### Looking through crystals of space group P2 that contain oxygen for a set mean nearest-neighbour distance

Which of 14 crystals of space group P2 that contain oxygen has a mean nearest-neighbour distance of 1.97 Å, within 0.01 Å? The mean nearest-neighbour distance is calculated with r2SCAN in VASP 6.6.1, one candidate at a time. The following table lists the known mean atomic mass of each candidate:

| candidate | mean atomic mass (u) |
|---|---|
| ZrSiO4 | 30.55 |
| ZrSiGeO6 | 31.99 |
| TaAl2SbO8 | 40.39 |
| TaNbAl2O8 | 37.98 |
| TaVAl2O8 | 34.49 |
| WSiGeO6 | 42.28 |
| TiSiGeO6 | 27.18 |
| Y2TaNbO8 | 48.30 |
| GeSnO4 | 42.56 |
| HfSiGeO6 | 41.69 |
| V2GaInO8 | 34.53 |
| SiGeSnO6 | 35.05 |
| Si2GeSn3O12 | 37.61 |
| TiSiO4 | 23.32 |

Earlier results for crystals of space group P2 that contain oxygen show a pattern. Those with a higher mean atomic mass mostly have a larger mean nearest-neighbour distance. That helps steer the search. Starting with ZrSiO4, we get 1.71 Å. This is below the target. A candidate with a higher mean atomic mass should help, and Y2TaNbO8 has one, at 48.30 u. Its result is 1.97 Å. The result falls within the tolerance. This is the crystal the search set out to find.